At which strain along [001] under uniaxial stress does the mean nearest-neighbour distance of SnP (rock salt) come to 2.776 Å, to within 0.001 Å? Calculations with PET-MAD-S 1.6 in UPET are used to answer this. Calculations are available only at the following settings: 0, +1.5, +3 and +4.5 %.

The first run, at +4.5 %, gives 2.755 Å. At the extreme setting used first, the value was too low. This leaves only the settings on one side to be tried. The run at +3 % gives 2.761 Å. Linear estimation from the two latest results suggests a setting of about -0.7 %. The nearest one available, 0 %, returns 2.775 Å. This is close enough to the target of 2.776 Å to satisfy the tolerance. The search therefore ends, having required three runs.